This page records a search for the number of layers that brings the band gap of WSeS (P6_3mc) to 1.70 eV (tolerance 0.09 eV), using LDA in VASP. I used structures that had already been relaxed with r2SCAN+D3(BJ). I have 1, 2, 3 and 4 layers to choose from when setting up runs, and nothing in between.

I began with 3 layers and got 0.40 eV. Too low so far. With only one point the direction is unclear, so the second run is at 4 layers, giving 0.00 eV. Wrong direction. Next is 2 layers, on the other side, giving 0.99 eV. Still short of the target in the same direction. At 1 layer the result is 1.72 eV. That is within the tolerance, so the search ends here.